The aim is to find the strain along [111] under uniaxial stress that brings the maximum zone-centre phonon frequency without LO shift of SiO2 (Fd-3m) to 549 cm⁻¹, to within 1 cm⁻¹. Calculations use Vashishta in LAMMPS 22 Jul 2025. Any run has to use one of -2.4, -1.2, 0, +1.2 and +2.4 %.

At 0 %, the first result is 559 cm⁻¹. The value is above the target. With only one point, the direction is unclear, so we try +1.2 % and get 551 cm⁻¹. Still short of the target, though in the right direction, we continue to +2.4 % and get 546 cm⁻¹. Neither +1.2 % nor +2.4 %, which are neighbours among the available settings, gives a result within the tolerance, although 549 cm⁻¹ lies between the two. Of these, +1.2 % is closer, with 551 cm⁻¹. A linear estimate places the target near +1.7 %.

The runs described above are listed below in the order they were made.

| strain (%) | max. phonon at Γ, no LO shift (cm⁻¹) |
|---|---|
| 0 | 559 |
| 1.2 | 551 |
| 2.4 | 546 |